I search for the share of Cd replaced by Mg that gives CdF2 (fluorite) a mean nearest-neighbour distance of 2.25 Å (tolerance 0.01 Å), calculating with CHGNet 0.3.0 in the chgnet package. The settings available to me are 0, 25, 50, 75 and 100 %, and no others.

Run 1, at 25 %, gives 2.28 Å.
That is too high, and one run does not tell me which way to move, so I try 0 % next. It gives 2.38 Å.
The last step went the wrong way. At 50 %, on the opposite side, I get 2.25 Å.
The result matches the target of 2.25 Å closely enough, so I end the search.